### On the strain along [0001] under uniaxial stress required for a prescribed volume per atom of NaYF4 (R-3m)

For NaYF4 (R-3m), the strain along [0001] under uniaxial stress is sought that yields a volume per atom of 14.525 Å³, with a tolerance of 0.008 Å³. Answers are obtained from PBE calculations carried out with Quantum ESPRESSO 7.5. The available runs are restricted to settings of 0, +0.5, +1 and +1.5 %.

The first run, at 0 %, gives 14.374 Å³. The value obtained so far is too low. Since stretching a crystal usually gives it more volume, the next run used +1 %, which gave 14.476 Å³. A linear estimate from the last two runs gives about +1.48 %. The nearest setting that can be used is +1.5 %, yielding 14.528 Å³. With this result inside the tolerance, the search is complete after three runs in total.